The task is to find the pressure at which HfWTe4 (P3m1) has a density of 9.82 g/cm³, allowing a deviation of 0.06 g/cm³. To do so, we perform calculations with rev-vdW-DF2 in Quantum ESPRESSO. It should be kept in mind that runs are possible at 0, 2, 4 and 6 GPa and at no other settings.

To begin with, we try 0 GPa, and the result is 8.70 g/cm³. The value so far is too low. We know that pressure raises the density, so the next setting to try is 2 GPa. It gives 9.16 g/cm³.

If we draw a straight line through the last two runs, it meets the target at roughly 4.9 GPa. We therefore take the nearest available setting, 4 GPa, and obtain 9.51 g/cm³. A linear estimate from the last two runs places the target near 5.8 GPa. The closest setting we can use is 6 GPa, and there the result is 9.82 g/cm³. This is within the tolerance of the target, so the search ends here after four runs.